# Screening crystals of space group R3c for a target value of the elastic constant C33

From 10 crystals of space group R3c, a crystal is to be identified whose elastic constant C33 is 180.04 GPa, within 10.00 GPa. The elastic constant C33 is obtained one candidate at a time from MACE-MPA-0 calculations in MACE 0.3.16. Earlier calculations give the following values of volume per atom for the candidates.

\begin{tabular}{lr}
\hline
candidate & volume per atom (Å³) \\
\hline
AlInS3 & 19.8 \\
ZnSiTe3 & 27.0 \\
TiInO3 & 11.8 \\
LuYO3 & 14.2 \\
ZnSiSe3 & 21.3 \\
ZnSiS3 & 17.4 \\
ZnSiO3 & 8.7 \\
AlFeO3 & 9.7 \\
LiNbO3 & 11.2 \\
AlInO3 & 10.6 \\
\hline
\end{tabular}

The choice is guided by earlier results for crystals of space group R3c: where the volume per atom is larger, the elastic constant C33 mostly takes a smaller value. Starting with ZnSiO3, the calculated elastic constant C33 is 357.22 GPa. To lower the result, the search moves to a larger volume per atom: AlInS3, with 19.8 Å³, gives 125.75 GPa. The last two results, joined by a straight line, point to a volume per atom of about 17.2 Å³. The nearest candidate left is ZnSiS3 (17.4 Å³), which gives 89.97 GPa. For ZnSiS3, the result moved in the wrong direction, which shows that the volume per atom is not the sole guide. The search is continued. Since the value is too low, a candidate with a smaller volume per atom is chosen, namely TiInO3 (11.8 Å³). The calculation gives 183.05 GPa. As this agrees with the target value of 180.04 GPa within the tolerance, this crystal is the one sought.